# Which of the point defects in crystals that contain sulfur has the wanted change in volume per atom

The task is to find, among 10 point defects in crystals that contain sulfur, a crystal with a change in volume per atom of 0.52 %, to within 0.09 %. Each candidate is calculated separately with r2SCAN in the unnamed plane-wave code.

The distance to the site's neighbours of each candidate has been calculated before. These results are collected below.

| candidate | crystal structure | defect | mean distance to neighbours (Å) |
|---|---|---|---|
| Mg4ZnHgSe2S4 | Cm | I-doped, cell of 24 atoms | 2.9073 |
| ZnAg2SnS4 | I-42m | Te-doped, cell of 32 atoms | 2.7372 |
| Zn2Cd2SeS3 | R3m | Hg-doped, cell of 48 atoms | 2.5418 |
| InAgS2 | Pna2_1 | Br-doped, cell of 32 atoms | 2.9003 |
| Mg2ZnCd2S5 | Imm2 | Cl-doped, cell of 30 atoms | 2.6828 |
| Ge4Te3S | Cm | Sb-doped, cell of 32 atoms | 2.7573 |
| MgS | rock salt | As-doped, cell of 32 atoms | 2.6559 |
| GeS2 | I-42d | In-doped, cell of 48 atoms | 2.4622 |
| GaCd2CuS4 | I-42m | Ag-doped, cell of 40 atoms | 2.5531 |
| BaYCuS3 | Cmcm | Ag-doped, cell of 36 atoms | 2.5256 |

In earlier results for point defects in crystals that contain sulfur, crystals with a larger distance to the site's neighbours mostly show a larger change in volume per atom. The choice of candidate follows this trend. We begin with Br-doped InAgS2. Its change in volume per atom comes out as 2.66 %. Too high. To bring the value down, we move to a smaller distance to the site's neighbours. The next candidate is As-doped MgS with 2.6559 Å, and it gives 1.30 %. The last two results define a straight line. It reaches the target at a distance to the site's neighbours of roughly 2.5157 Å, so we take Ag-doped BaYCuS3, with 2.5256 Å. The result is 0.95 %. We are above the target, so the next crystal should have a smaller distance to the site's neighbours. In-doped GeS2 fits, with 2.4622 Å, and gives 0.48 %. This is within the tolerance of the target, so this crystal is the one we were looking for.